To pin down the biaxial strain in its plane at which SbP (single layer) had a band gap of 0.283 eV, within 0.009 eV, a series of PBE runs was made in GPAW 26.7.0. Only a fixed set of settings was available for the simulations: 0, +1.5, +3 and +4.5 %.

At 0 %, the starting point, the result was 0.457 eV. The first run had used the setting at one end of the range, and its value came out too high. That left only settings on one side, so the next run used +1.5 %, which gave 0.449 eV. Since the last step had not gone far enough, a run at +4.5 % followed. It gave 0.280 eV. That settled it. The result lay within the tolerance, and three runs had been enough.